The goal is a Young's modulus of 242 GPa, within 4 GPa. The candidates are 9 crystals of space group P312. We calculate them one after the other with r2SCAN, using the unnamed code.

We already know the formation energy of every candidate from earlier calculations:

```
candidate  formation energy (eV/atom)
Al10WMo                         -0.23
SrMnSO6                         -1.94
TiAl10W                         -0.20
SrMnTeO6                        -2.05
SrMnSeO6                        -1.83
BaNbSbO6                        -2.55
SrMnWO6                         -2.55
TaAl10W                         -0.19
NbAl10W                         -0.22
```

For crystals of space group P312, earlier results show that a higher formation energy mostly goes with a higher Young's modulus. We use this to pick the next candidate. First we calculate SrMnSeO6. Its Young's modulus is 152 GPa. The value is below the target. So the next crystal should have a higher formation energy. TaAl10W has -0.19 eV/atom, and it gives 239 GPa. So this crystal is the one we wanted. We stop.